Strain normal to the plane of Au5Pd3Sn8 (P-3m1) as a function of biaxial strain in the (0001) plane

The biaxial strain in the (0001) plane at which Au5Pd3Sn8 (P-3m1) attains a strain normal to the plane of 1.5 %, within 0.1 %, is sought through calculations with PET-MAD-S 1.6 in UPET 0.3.1. The computed data cover only the settings -1.5, -0.75, +0.75 and +1.5 %.

A first calculation at -0.75 % yields 0.7 %. With the current value too low, the search moves to -1.5 %, because a crystal that is stretched in a plane usually gets thinner across it. This setting gives 1.5 %. This meets the target within the tolerance and concludes the search.